Calculations with PBE in the unnamed code are used to determine the biaxial strain in the (0001) plane at which Nb2W (P-3m1) attains a volume per atom of 17.339 Å³, to within 0.007 Å³. Runs are possible at no settings other than -0.5, 0, +0.5 and +1 %, so the question can be answered only to within the spacing of this set.

The first run, at 0 %, gives 17.303 Å³. It is known that stretching a crystal usually gives it more volume. With the current value too low, this fixes the side on which the search must continue, and the run with +0.5 % returned 17.339 Å³. The result falls within the tolerance of the target, and the search is complete after two runs.